The question considered is which biaxial strain in the (001) plane brings the density of Si3Ge3N8 (Cc) to 4.105 g/cm³, with a tolerance of 0.009 g/cm³. It is answered by PBEsol calculations in VASP 6.6.1. Results exist for the settings 0, +1, +2 and +3 % only. Intermediate settings were not computed.

The search begins at 0 %, where the result is 4.285 g/cm³. As stretching a crystal usually lowers its density, and the value obtained so far was too high, the search continued with +1 %. The result was 4.226 g/cm³. On a straight line through the last two results, the target lies at approximately +3.1 %. At +3 %, the closest available setting, the value is 4.108 g/cm³. The search therefore ends, having required three runs in total.